**Control of minimum optical phonon frequency in Te (P3_121) by pressure**

The objective is a minimum optical phonon frequency of 73.65 cm⁻¹ for Te (P3_121), to within 0.70 cm⁻¹, by adjusting the pressure. Each run is a PET-OMat-S+D3(BJ) calculation in UPET 0.3.1. Calculations are available only at the following settings: 0, 1.5, 3 and 4.5 GPa.

An initial run is made at 0 GPa and gives 81.99 cm⁻¹.

The opening run was placed at the end of the range and returned a value above the target. This leaves candidate settings on one side only. The run at 1.5 GPa follows and yields 73.61 cm⁻¹.

This is within the tolerance of the target, and the search ends.